Screening crystals that contain oxygen by Young's modulus

Problem: which of 9 crystals that contain oxygen has a Young's modulus of 296 GPa, within 8 GPa? The Young's modulus is calculated with MACE-MPA-0 in MACE, one candidate at a time. From earlier calculations, the volume per atom of every candidate is known. The values are:

\begin{tabular}{lrr}
\hline
candidate & structure & volume per atom (Å³) \\
\hline
Mg2Zn3CdO6 & C2 & 12.98 \\
HfSi2SnO8 & P1 & 19.33 \\
ZrHfNb2O8 & P2/m & 10.88 \\
Si3GeP4SeO & P1 & 20.30 \\
LaZn3O4 & P-43m & 14.87 \\
Ca2ZrTaO6 & P4/mmm & 13.66 \\
MgZnSnO4 & Pmma & 12.03 \\
SiGeSn2O8 & Cmm2 & 10.62 \\
NbMnO4 & Cmmm & 11.90 \\
\hline
\end{tabular}

Within crystals that contain oxygen, earlier results show that candidates with a larger volume per atom mostly have a lower Young's modulus. The next candidate is chosen accordingly.

We start with Mg2Zn3CdO6. The result is 99 GPa. To raise the result, ZrHfNb2O8 is taken next, with a smaller volume per atom of 10.88 Å³. It gives 240 GPa. The value is below the target. The next candidate, SiGeSn2O8, has a smaller volume per atom of 10.62 Å³ and yields 291 GPa. With 291 GPa, SiGeSn2O8 fulfils the condition after three runs.